In this exercise, we look for the share of Zn replaced by Mg at which Zn2SnO4 (spinel) has a Debye temperature of 465.66 K, to within 7.00 K. The calculations use PBE in the unnamed code. The available runs cover 0, 25, 50, 75 and 100 %, and no other settings.

The calculation at 100 % comes out at 552.47 K.

Our first run sat at the end of the range of settings, and its value came out too high. Only settings on one side remain, so we try 75 % next, which gives 509.04 K.

The linear estimate from the last two runs is about 50 %. Of the available settings, 50 % is nearest. It gives 470.02 K.

That meets the target of 465.66 K within the tolerance, and the search ends.